The mean nearest-neighbour distance of NaRhO2 (R-3m) was to be brought to 2.147 Å, within 0.001 Å, by choosing the biaxial strain in the (0001) plane. Each run used PET-MAD-S 1.6 in UPET. Runs were possible only at 0, +1, +2 and +3 %.

A first calculation at 0 % returned 2.140 Å. It is known that stretching a crystal usually moves its atoms apart. Because the current value was too low, +1 % was chosen next. It gave 2.146 Å. The tolerance was met at this point, and the search for 2.147 Å was complete.